**Share of Mg replaced by Hg as a control parameter for the density of MgZnO2 (P-4m2)**

This section describes a search for the share of Mg replaced by Hg that brings the density of MgZnO2 (P-4m2) to 5.82 g/cm³, with a tolerance of 0.20 g/cm³. All runs use PBEsol in VASP 6.6.1. Runs are possible at the following settings only: 0, 33.3, 66.7 and 100 %.

At 0 %, a value of 4.26 g/cm³ is obtained in the first run.

The first run was made at the extreme setting of the range, and the value obtained there was too low. Only settings on one side remain, so 66.7 % is run next. It gives 7.35 g/cm³.

The last two runs are joined by a straight line, which meets the target at roughly 34 %. A run at 33.3 %, the nearest available setting, yields 5.92 g/cm³.

The target is thereby met within the tolerance, so no further runs are made.